Adjusting biaxial strain in the (10-10) plane to obtain a given in-plane stress for Ti (hcp)

Using VASP 6.6.1 with r2SCAN, I determine at which biaxial strain in the (10-10) plane the in-plane stress of Ti (hcp) is 4.60 GPa, to within 0.50 GPa. The protocol allows runs at -2.4, -1.2, +1.2 and +2.4 % and at no other settings.

I start at −2.4 %. The result is −4.78 GPa. So far the value is too low. It is known that more stretching needs more tensile stress. I therefore choose −1.2 % as the next setting and obtain −2.48 GPa. I estimate the target at about +2.5 % with a straight line through the previous two runs. Running at +2.4 %, the nearest setting, I obtain 4.55 GPa. This is within the tolerance, so I stop here.